### The biaxial strain in the (0001) plane at which NbN (NiAs type) reaches the wanted volume per atom

Our aim was to tune the biaxial strain in the (0001) plane until the volume per atom of NbN (NiAs type) came within 0.020 Å³ of 10.490 Å³. All runs were done in GPAW with PBE. The runs were limited to -1, 0, +1 and +2 %, so no other settings were available to us.

At +2 %, the result is 10.968 Å³.

Since stretching a crystal usually gives it more volume and our value was too high, it made sense to try +1 % next. That run gave 10.809 Å³.

A straight line through the last two runs reaches the target at about -1.0 %. The nearest setting we can use is -1 %, and it gives 10.493 Å³.

This is close enough to 10.490 Å³, and we are done after three runs.